The aim is to find which of 9 crystals of space group P4/mmm has a formation energy of -2.7158 eV/atom, within 0.0800 eV/atom, calculating one candidate at a time with r2SCAN in the unnamed plane-wave code. Earlier calculations already provide mean nearest-neighbour distance for all candidates, summarised in this table.

```
candidate	mean nearest-neighbour distance (Å)
ZrHfTi2N4	2.193
TiCu	2.695
Y2ZnPt	3.031
Tl2ICl	3.399
ScAlN2	2.153
BaAl2SnO6	2.005
BaSrSbCl	3.325
NaSrInHg	3.333
LuAl2InO6	1.979
```

The choice of candidates draws on earlier results for crystals of space group P4/mmm, in which those with a larger mean nearest-neighbour distance mostly show a higher formation energy.

A first calculation on ZrHfTi2N4 yields -1.8792 eV/atom. Too high. Next is LuAl2InO6, whose mean nearest-neighbour distance of 1.979 Å is smaller, with a result of -2.7476 eV/atom. Being within the tolerance, this crystal concludes the search.